In this example we wanted to know at which pressure the density of Ag5I2F3 (Immm) reached 7.5 g/cm³, within 0.1 g/cm³. We answered this with MACE-MPA-0+D3(BJ) calculations in MACE. We could only run calculations at 0, 1.5, 3 and 4.5 GPa, so we limited the search to these settings.

The first run, at 0 GPa, gave 7.3 g/cm³. At this point the value was too low. We knew that pressure raises the density, so we chose 3 GPa as the next setting, on the side that this pointed to. It gave 7.7 g/cm³. From the last two points, a straight line gave about 1.5 GPa for the target. The nearest available setting was 1.5 GPa. It gave 7.5 g/cm³. The value lay within the tolerance, and the search was complete after three runs.